## Effect of shear strain between [001] and [110] on the mean nearest-neighbour distance of TaCo3 (Cu3Au type), with a target value in view

The aim is to find the shear strain between [001] and [110] at which TaCo3 (Cu3Au type) has a mean nearest-neighbour distance of 2.5409 Å, to within 0.0010 Å. I use r2SCAN in VASP 6.6.1. Available settings: 0, +0.75, +1.5 and +2.25 %. Calculations at other settings are not possible.

Starting at 0 %, I get 2.5473 Å. My first run used the setting at one end of the range, and its result came out too high. That leaves only settings on one side, so I ran +1.5 % next, which gives 2.5338 Å. A linear estimate from the two latest runs gives about +0.71 %. The closest setting I can use is +0.75 %. It gives 2.5406 Å. That is within the tolerance, so the search ends here.

Below are the runs described above, listed from first to last.

```
strain (%)  mean nearest-neighbour distance (Å)
0                                        2.5473
1.5                                      2.5338
0.75                                     2.5406
```